Exercise: search 11 films with (11-20) faces for an electron affinity of 3.961 eV. The tolerance is 0.070 eV. We calculate one candidate at a time with PBEsol in GPAW 26.7.0.

Before starting, we collect the band gap of each candidate. These results come from earlier calculations and appear in the table below.

```
candidate	crystal structure	film	band gap (eV)
HfSiC2(11-20)	R3m	8.2 Å	0.73
GaAlN2(11-20)	R3m	7.8 Å	1.95
Zn3BeSeS3(11-20)	P3m1	7.5 Å	2.70
YNbSN2(11-20)	P-6m2	3.6 Å	1.37
MgTiBi2O6(11-20)	R-3	8.5 Å	1.59
Cd2PI(11-20)	R3m	4.3 Å	2.24
WSiC2(11-20)	P3m1	7.7 Å	0.00
NaBiSeS(11-20)	R3m	8.2 Å	1.63
Al3AsN2(11-20)	P3m1	6.5 Å	0.48
AlBP2(11-20)	R3m	7.0 Å	0.74
CaCdAsBr(11-20)	P-6m2	4.8 Å	1.97
```

For films with (11-20) faces, earlier results link the band gap to the electron affinity. A larger band gap mostly comes with a smaller electron affinity. The search follows this trend. A first calculation for HfSiC2(11-20) yields an electron affinity of 3.115 eV. This is too low. So we choose a crystal with a smaller band gap: WSiC2(11-20), with 0.00 eV. It gives 4.764 eV. A straight line through the last two results puts the target at a band gap of about 0.36 eV. Of the remaining crystals, Al3AsN2(11-20) comes nearest, with 0.48 eV. It gives 4.074 eV. The results so far, together with the rule that guided the search, place the wanted crystal at a band gap between 0.48 eV and 0.73 eV. None of the untried candidates has a band gap in that range. The closest result was that of Al3AsN2(11-20), at 4.074 eV. The search therefore ends here without a match.